Calculations with PBE in VASP were made, one candidate at a time, to find which of 8 crystals of space group P-3m1 that contain nickel had a Debye temperature of 472.2 K within 8.0 K. The candidates, with their mean atomic mass as already known:

\begin{tabular}{lr}
\hline
candidate & mean atomic mass (u) \\
\hline
BeAl2Ni3 & 40 \\
NiPd & 83 \\
Al3Ni2Rh & 50 \\
Fe2Ni9Pt & 70 \\
NiCuTe2 & 94 \\
Al3NiCu2 & 44 \\
Be2AlNi3 & 37 \\
NiPdBi2 & 146 \\
\hline
\end{tabular}

The candidates were ordered using earlier results for crystals of space group P-3m1 that contain nickel: in those, a higher mean atomic mass mostly meant a lower Debye temperature.

First, NiPdBi2 was calculated: 194.0 K. Since the value fell short of the target, Al3Ni2Rh, with its lower mean atomic mass of 50 u, was taken next, giving 397.7 K. Being too low, the result pointed to a lower mean atomic mass. BeAl2Ni3 (40 u) was calculated next and gave 470.1 K. That result was within the tolerance, and the search among the crystals ended with this one.